Setting the biaxial strain in the (11-20) plane to match a wanted strain normal to the plane for NaS (P6_3/mmc)

At what biaxial strain in the (11-20) plane does NaS (P6_3/mmc) reach a strain normal to the plane of -1.8 %, to within 0.2 %? To find out, we run PBEsol calculations in VASP at several settings. Calculations are possible at -3, -1.5, +1.5 and +3 %, and at no other settings.

Running at -1.5 % first, we obtain 1.0 %. The current result is too high. It is known that a crystal that is stretched in a plane usually gets thinner across it, so the search continues with +3 %. This gives -1.9 %. This is within the tolerance of the target, so the search stops here. For exactly -1.8 %, interpolation between the runs gives a setting of roughly +2.84 %.